The task is to find the biaxial strain in the (0001) plane that gives SiGe5Sn3C9 (P31m) a strain normal to the plane of 0.646 %, to within 0.060 %. The strain normal to the plane is calculated with PBEsol in VASP. Runs are possible at -2, -1, +1 and +2 % and at no other setting.

We begin at −1 %. The result is 0.313 %.

At this stage the value is too low. Because a crystal that is stretched in a plane usually gets thinner across it, the search moves to −2 %. The result is 0.633 %.

The tolerance is satisfied. The search therefore ends.